# Finding the biaxial strain in the (0001) plane that gives MoSnS4 (P-6m2) a chosen density

In this part I wanted to find out at which biaxial strain in the (0001) plane the density of MoSnS4 (P-6m2) reaches 5.105 g/cm³, within 0.020 g/cm³. To answer this I ran calculations with LDA in GPAW 26.7.0. The settings available to me were -2, -1, 0, +1 and +2 %, and no others.

The first calculation was at 0 %, and the result was 5.058 g/cm³.

Because stretching a crystal usually lowers its density, and my value was too low, I tried -2 % next and obtained 5.217 g/cm³.

A straight line through the last two runs reaches the target at about -0.6 %. The nearest setting I could use was -1 %, and it gave 5.135 g/cm³.

My search ended without a suitable setting. The target of 5.105 g/cm³ falls between the results of -1 % and 0 %, and since these are neighbours, there is nothing in between to try. The closest result is 5.135 g/cm³, for -1 %. Interpolating linearly, I would expect the target at about -0.6 %.